Target: a transverse strain of 0.90 % ± 0.10 % for Zr2SN2 (P6_3/mmc). Setting varied: strain along [1-100] under uniaxial stress. Method: PET-MAD-S 1.6, run in UPET. Runs are possible only at the following settings: -3, -1.5, +1.5 and +3 %.

Starting at +3 %, the result is -1.02 %.

+1.5 % is chosen next, because the value is too low and a crystal that is stretched in one direction usually shrinks across it. It gives -0.53 %.

By a straight line through the last two points, the target lies at about -2.9 %. -3 % is nearest and gives 1.11 %.

With the target between the results at -3 % and +1.5 %, the next setting is -1.5 %, giving 0.55 %.

Neither -3 % nor -1.5 %, which are neighbours, gives a result within the tolerance of the target, although 0.90 % lies between their results. The best is -3 % at 1.11 %. Interpolating linearly gives about -2.4 % for the target.